The aim here is to find the biaxial strain in the (010) plane at which the density of Ni3Ag2PdSn2 (Pm) comes to 9.75 g/cm³, within 0.01 g/cm³. Each step is a SevenNet-0 calculation run in SevenNet 0.13.0. Since calculations could be done at -0.75, 0, +0.75 and +1.5 % only, the question must be answered among these values.

We begin at 0 % and obtain 9.80 g/cm³.

Because stretching a crystal usually lowers its density and the current value is too high, the search moves to +0.75 %. The result there is 9.75 g/cm³.

We have thus reached 9.75 g/cm³ within the tolerance, and the search finishes here.